### NbAlPb2O6 (P4/mmm): finding the strain along [110] under uniaxial stress that gives the wanted band gap

At what strain along [110] under uniaxial stress does the band gap of NbAlPb2O6 (P4/mmm) reach 2.41 eV, within 0.01 eV? We answer this with HSE06@PBE calculations in GPAW 26.7.0. The crystal structures were relaxed beforehand with a different method, PBE. Pick from 0, +1, +2 and +3 %. Those are the only settings we can run.

The first run, at +1 %, gives 2.45 eV.

This is above the target. One point alone shows no direction, so we add a run at +2 %. It gives 2.41 eV.

That is within the tolerance, so the search stops here.